Using PBEsol in Quantum ESPRESSO 7.5, we look for the pressure at which K5ICl4 (R-3m) has a mean nearest-neighbour distance of 3.11 Å, give or take 0.01 Å. In this workflow the setting can take the values 0, 1, 2 and 4 GPa and nothing in between.

We start at 0 GPa and obtain 3.16 Å. The next run uses 2 GPa. It was chosen because the value so far is too high and because pressure usually brings the atoms closer together. The result is 3.07 Å. A linear estimate based on the last two runs points to about 1.1 GPa. At 1 GPa, the closest setting available, we obtain 3.11 Å. With that, the target is reached within the tolerance and the workflow stops.